# Finding the pressure at which KCl (rock salt) reaches a target volume per atom

At which pressure does the volume per atom of KCl (rock salt) reach 28.45 Å³, within 0.30 Å³? Runs with MACE-MPA-0 in MACE 0.3.16 answer this. The available settings are 0, 1, 2, 3 and 4 GPa. No other setting can be run.

At 0 GPa, the first calculation gives 32.71 Å³. It is known that pressure lowers the volume per atom. Because the current value is too high, the next run used 1 GPa and obtained 30.96 Å³. A linear estimate puts the target at roughly 2.4 GPa, so the next run is at 2 GPa, the closest setting. It gives 29.57 Å³. The last two runs, joined by a straight line, point to about 2.8 GPa. At 3 GPa, the nearest available setting, the result is 28.40 Å³. This is within the tolerance. The search is complete after four runs.